For GaIn2Se2S (Cm), I searched for the share of In replaced by Al that gives a lattice parameter b of 3.7178 Å within 0.0080 Å, using calculations with PET-OMat-S+D3(BJ) in UPET. The settings available to me were 0, 25, 50, 75 and 100 %, and no others.

I began with a run at 25 %, which gave 3.8307 Å. With the value too high and only one point so far, I needed a second run to see the trend. At 50 % I got 3.7707 Å. I drew a straight line through my last two results, which crosses the target near 72 %. The nearest setting available was 75 %, giving 3.7330 Å. To go further in the same direction, I ran 100 % next and obtained 3.6943 Å. My search ended without a suitable setting. The target of 3.7178 Å falls between the results of 75 % and 100 %, and since these are neighbours, there is nothing in between to try. The closest result is 3.7330 Å, for 75 %. Interpolating linearly, I would expect the target at about 85 %.